The question is which of 13 point defects in crystals that contain germanium has a change in volume per atom of -2.69 % within 0.20 %. To answer it, we calculate the change in volume per atom with optB88-vdW in CP2K, taking the candidates one by one.

The table below gives the distance to the site's neighbours of every candidate, taken from earlier calculations.

| candidate | crystal structure | defect | mean distance to neighbours (Å) |
|---|---|---|---|
| SiGe2 | C2/m | Sn-doped, cell of 24 atoms | 2.59 |
| Ge | I4_1/amd | 12.5% As, +0.5% biaxial strain in the (001) plane | 2.56 |
| SiGe2Sn | R3m | B-doped, cell of 28 atoms | 2.21 |
| Ge2SnTe2Se | P3m1 | Sb-doped, cell of 24 atoms | 2.99 |
| GeSn | P3m1 | Sb-doped, cell of 24 atoms | 2.81 |
| Si3Ge5 | P3m1 | 20% Al | 2.51 |
| Si7Ge3 | Imm2 | 16.7% As | 2.49 |
| BaMg2Ge2 | I4/mmm | Pb-doped, cell of 25 atoms | 3.03 |
| SiGe5Sn2 | P3m1 | B-doped, cell of 32 atoms | 2.30 |
| Si2GeSn | P3m1 | Bi-doped, cell of 32 atoms | 2.78 |
| HfTiGe2O8 | Pmm2 | 6.25% Cl | 2.51 |
| Si2Ge | Pm | B-doped, cell of 24 atoms | 2.14 |
| BaAg2Ge2 | I4/mmm | 10% Ga | 2.69 |

Earlier results for point defects in crystals that contain germanium show that those with a larger distance to the site's neighbours mostly have a larger change in volume per atom, and this guides our choice among the candidates.

Our first choice is Pb-doped BaMg2Ge2, for which we obtain 2.44 %.

This is too high, so a crystal with a smaller distance to the site's neighbours is chosen next: Si7Ge3 with 16.7% As, with a distance to the site's neighbours of 2.49 Å. It gives -0.28 %.

As the last result is too high, we pick B-doped SiGe2Sn, whose distance to the site's neighbours of 2.21 Å is smaller, and find -3.42 %.

A linear estimate from the last two results places the target near a distance to the site's neighbours of 2.28 Å. Among those left, B-doped SiGe5Sn2 comes closest with 2.30 Å, and the calculation gives -2.82 %.

The result lies close enough to the target of -2.69 %, and this crystal is therefore the one sought.